Our task is to find the pressure that brings the mean nearest-neighbour distance of InCuAgSn (Pm) to 2.6683 Å, within 0.0020 Å. Each trial is a calculation with PBEsol, run in VASP. The choice is restricted. Runs are possible at 0, 1.5, 3, 4.5 and 6 GPa, and not at values in between.

We start at 4.5 GPa. The result is 2.6752 Å.

Here the result is too high. Since pressure usually brings the atoms closer together, we can tell where to look rather than guess. The next run uses 6 GPa, and it yields 2.6677 Å.

The run at 6 GPa gives 2.6677 Å, which is close enough to 2.6683 Å. The search ends after two runs.